### Finding the strain along [0001] under uniaxial stress at which HfTaAlC (P-3m1) reaches a wanted uniaxial stress

This search targets a uniaxial stress of −2.76 GPa (within 0.60 GPa) for HfTaAlC (P-3m1), varying the strain along [0001] under uniaxial stress. All runs use PBE in VASP. Runs can be performed at -2.4, -1.2, +1.2 and +2.4 %, but not at any intermediate setting.

A first run at +1.2 % gives 2.79 GPa.
Because more stretching needs more tensile stress, a value that is too high points toward −2.4 %. That run gives −5.99 GPa.
By a linear estimate the target lies near −1.1 %. The nearest setting we can use is −1.2 %, which gives −2.95 GPa.
The result falls within the tolerance, and no further runs are needed.